This search looks for the biaxial strain in the (001) plane at which the strain normal to the plane of NaFeO2 (C2/m) hits −0.3 % to within 0.1 %, using PET-OMat-S as implemented in UPET. The setup allows runs at -1.5, -0.75, +0.75 and +1.5 % and at nothing in between.

Our first setting is −1.5 %. It gives 0.7 %. The value so far is too high. Since a crystal that is stretched in a plane usually gets thinner across it, the next setting to try is +0.75 %, which gives −0.3 %. The result lies within the tolerance, and we stop the search at this point.